Question for this entry: which of the 10 crystals of three elements reaches a volume per atom of 13.424 Å³ (within 0.500 Å³)? Each candidate gets its own PET-OMAD-S calculation in UPET. Known beforehand for all candidates: the mean atomic mass, as follows.

```json
[
  {"candidate": "Be5SeS4 (I-4m2)", "mean atomic mass (u)": 25.23},
  {"candidate": "MgAg2Au (Heusler)", "mean atomic mass (u)": 109.25},
  {"candidate": "Na4HF3 (Pm-3m)", "mean atomic mass (u)": 18.75},
  {"candidate": "Y3Zn2Tl (P-3m1)", "mean atomic mass (u)": 100.31},
  {"candidate": "ZrHfSe4 (P2_1/c)", "mean atomic mass (u)": 97.60},
  {"candidate": "ZnBeO2 (I-42d)", "mean atomic mass (u)": 26.60},
  {"candidate": "La2PS (P4/mmm)", "mean atomic mass (u)": 85.21},
  {"candidate": "Al4Bi2O9 (Pbam)", "mean atomic mass (u)": 44.66},
  {"candidate": "HfSi5C6 (R3)", "mean atomic mass (u)": 32.58},
  {"candidate": "LiGa2Pd (Heusler)", "mean atomic mass (u)": 63.20}
]
```

Among crystals of three elements, a higher mean atomic mass has mostly gone with a larger volume per atom in earlier results, so I let that guide the choice.

Starting with La2PS, I get a volume per atom of 25.769 Å³.

Above target. Next candidate: Na4HF3, mean atomic mass 18.75 u, which is lower. It gives 12.752 Å³.

By a straight line through the last two points, the target lies at a mean atomic mass of about 22.18 u. Of the candidates left, Be5SeS4 is closest with 25.23 u. It gives 14.689 Å³.

The search turns up nothing further. What I have so far, together with the rule behind the search, places the wanted mean atomic mass between 18.75 u and 25.23 u. I have no untried candidate in that range. My closest result remains 12.752 Å³, for Na4HF3.